At which thickness of a film with (100) faces does the mean nearest-neighbour distance of Nb2CN (Imm2) reach 2.129 Å, to within 0.001 Å? We answer this with SevenNet-0 calculations in SevenNet. We can run the calculations at 4.5, 6, 7.4 and 8.9 Å, and at no other settings.

We start at 7.4 Å and obtain 2.152 Å.

We are above the target and cannot yet tell which way to move, so we run at 4.5 Å. The result is 2.126 Å.

With the target between the results at 4.5 Å and 7.4 Å, we choose 6 Å next and obtain 2.129 Å.

This meets the target of 2.129 Å within the tolerance, so no further runs are needed. In total the search took three runs.